For MgGeN2 (P3m1), we are looking for the pressure that gives a minimum direct gap of 0.203 eV within 0.009 eV. Each run is a WC calculation in Quantum ESPRESSO. For now, the set of settings we can run is limited to 2, 4, 6 and 8 GPa.

Starting from 6 GPa, we get 0.332 eV.

Too high so far. To see which way the value moves, we ran a second point at 4 GPa and got 0.269 eV.

Following a straight line through the last two runs, the target should be near 1.9 GPa. At 2 GPa, the nearest setting available, we get 0.204 eV.

With that inside the tolerance, we can stop. The search used three runs altogether.